## A search through crystals with the rock-salt structure for a given volume per atom

This search covers 9 crystals with the rock-salt structure. The goal is a volume per atom of 43.580 Å³, within 0.900 Å³. Candidates are calculated one at a time with PBE in the unnamed plane-wave code. Each candidate comes with a known mean atomic mass. Here are the values.

```
candidate	mean atomic mass (u)
BiAs	141.95
MnO	35.47
CdI	119.66
SnS	75.38
SnAs	96.82
YCu	76.23
CsHf	155.70
NbCu	78.23
TaF	99.97
```

We know something about crystals with the rock-salt structure from earlier results. Their mean atomic mass and volume per atom mostly rise together. So a candidate with a higher mean atomic mass likely has a larger volume per atom.

The first calculation is for BiAs. It gives 27.448 Å³.

The last result is too low. We therefore try CsHf, whose mean atomic mass of 155.70 u is higher. This gives 44.048 Å³.

The search ends with CsHf. Its value of 44.048 Å³ meets the target of 43.580 Å³. It took two runs.